This search varies the strain along [001] under uniaxial stress for SnPbTeSe (P4/mmm) until its transverse strain comes within 0.02 % of 0.08 %. Each run uses r2SCAN in VASP 6.6.1. Runs are possible only at -3, -1.5, +1.5 and +3 %.

The first try uses +1.5 % and yields −0.09 %.

Because a crystal that is stretched in one direction usually shrinks across it, a value that is too low calls for a step toward −1.5 %. That run yields 0.09 %.

The result is close enough to the target of 0.08 %. The search stops here.